Which of 14 crystals that contain scandium has an effective electron mass of 0.643 mₑ, within 0.040 mₑ? We calculate the effective electron mass for one candidate at a time, using LAK in VASP 6.6.1. The crystal structures were relaxed beforehand with PBE, a different method from the one used for these values. Earlier calculations provide a useful starting point. The table lists the minimum direct gap of every candidate.

| candidate | minimum direct gap (eV) |
|---|---|
| Y2Sc3N5 (I4/mmm) | 0.7 |
| Sc3InO6 (Cm) | 4.4 |
| ScIn3O6 (R3) | 3.0 |
| ScAlBi2O6 (R3) | 3.6 |
| LuScTa2O8 (Imm2) | 4.1 |
| La2ScAl3O9 (Cmmm) | 2.9 |
| ScGaSnO5 (P2/m) | 2.9 |
| ScTiTaO6 (P4_2nm) | 2.9 |
| LaLu2ScO6 (P3m1) | 4.4 |
| Sc4InN5 (R3m) | 2.4 |
| LaScO3 (P3m1) | 4.2 |
| YScAlN3 (P3m1) | 2.2 |
| Y2Sc4AlN7 (R3m) | 1.5 |
| ScGaBi2O6 (R3) | 3.8 |

We can make use of earlier results for crystals that contain scandium. In those, the minimum direct gap and the effective electron mass mostly rise together, so a larger minimum direct gap points to a larger effective electron mass. Our first calculation is for ScIn3O6. The effective electron mass is 0.293 mₑ. That is too low, so next we pick a crystal with a larger minimum direct gap: ScAlBi2O6, at 3.6 eV. It gives 0.549 mₑ. Following the straight line through the last two results leads to a minimum direct gap near 3.8 eV. The best match left is ScGaBi2O6, at 3.8 eV. Its value is 0.604 mₑ. ScGaBi2O6 gives 0.604 mₑ, and the target is met. In all, three runs were needed.